Here the candidates are 11 films with (110) faces that contain nitrogen, and the target is a band gap of 2.95 eV within 0.10 eV. We compute it with PBE in VASP 6.6.1 for one crystal at a time.

The mean nearest-neighbour distance of every candidate is already known from previous calculations. The values are collected here:

| candidate | crystal structure | film | mean nearest-neighbour distance (Å) |
|---|---|---|---|
| AlFe2N3(110) | – | 9 Å, Al at the surface | 1.8005 |
| LiPN2(110) | I-42d | 6.4 Å | 1.6887 |
| YInN2(110) | P4/mmm | 7.2 Å | 2.3495 |
| BN(110) | – | 9 Å, B at the surface | 1.5264 |
| LiCuSi4N6(110) | – | 9 Å, Cu at the surface | 1.7462 |
| ZrTiN2(110) | P4/mmm | 11.1 Å | 2.1655 |
| Si2N2O(110) | Cmc2_1 | 4.7 Å | 1.6419 |
| Sc2Al2InN5(110) | C2/m | 8.8 Å | 1.9763 |
| NbNO(110) | I4_1md | 7.0 Å | 1.8826 |
| Fe2NiNO(110) | I4mm | 4.0 Å | 1.9071 |
| MgHfN2(110) | I-42d | 8.6 Å | 2.0304 |

Earlier results for films with (110) faces that contain nitrogen show that those with a larger mean nearest-neighbour distance mostly have a smaller band gap. We use this to decide which candidate to try next.

We start with MgHfN2(110) and obtain 1.26 eV. With the value too low, the next choice is LiPN2(110), which has a smaller mean nearest-neighbour distance of 1.6887 Å and gives 3.00 eV. So this is the crystal we were looking for.